**Which of the crystals that contain antimony has the wanted longitudinal speed of sound**

Search over 13 crystals that contain antimony. Target longitudinal speed of sound: 3.93 km/s within 0.07 km/s. Each candidate is a separate PBEsol calculation in VASP 6.6.1. Each candidate's mean atomic mass is known in advance:

```
candidate            mean atomic mass (u)
Ca3SbCl3 (Pm-3m)                     49.8
KSbO3 (R-3)                          41.8
Mg2AgSb (Heusler)                    69.6
In7Sb2As4P (R3m)                     98.4
BeAuSb (P6_3mc)                     109.2
AlIn2SbP2 (I-4m2)                    73.4
Mg3SbAs (C2/m)                       53.9
LuYPt2Sb2 (P-4m2)                   149.6
CoSb (NiAs type)                     90.3
In3AuSb2Te2 (P-4m2)                 130.0
Ga2InSb3 (C222)                     103.3
Mg4AgPd3Sb4 (P-43m)                  84.3
AlGa3Sb4 (P-4m2)                     90.4
```

For crystals that contain antimony, earlier results link mean atomic mass and longitudinal speed of sound. A higher mean atomic mass mostly means a lower longitudinal speed of sound. The next candidate is chosen on that basis.

1. Ga2InSb3 is calculated first. It gives 3.82 km/s.
2. That is too low. Next comes a crystal with a lower mean atomic mass: In7Sb2As4P, at 98.4 u. It gives 3.88 km/s.

The target was 3.93 km/s. This crystal meets it. No further candidates are needed.